## Tuning the minimum direct gap of GeSiC2 (P3m1) by biaxial strain in the (0001) plane

This section determines the biaxial strain in the (0001) plane for which the minimum direct gap of GeSiC2 (P3m1) is 3.00 eV within 0.01 eV. All runs use PBE in VASP 6.6.1. Runs are available at -1, 0, +1 and +2 % and at no intermediate or further settings.

Starting at 0 %, the calculated value is 3.07 eV.

Because the value is too high and one point does not give the direction, the next run is at +2 %. The result is 3.00 eV.

This is within the tolerance, so the search ends after two runs.